Search for the biaxial strain in the (001) plane at which ZnTe (zinc blende) reaches a target in-plane stress

The in-plane stress of ZnTe (zinc blende) is to reach 0.32 GPa, within 0.07 GPa, by choice of the biaxial strain in the (001) plane. Runs use PBEsol in GPAW. The settings open to calculation are -1, -0.5, +0.5 and +1 %, and no others.

The first run, at -1 %, gives -0.70 GPa. So far the result is too low, and because more stretching needs more tensile stress, the search moves to +0.5 %: 0.33 GPa. That is close enough to the target, so the search stops here. Interpolation between the runs puts exactly 0.32 GPa at about +0.485 %.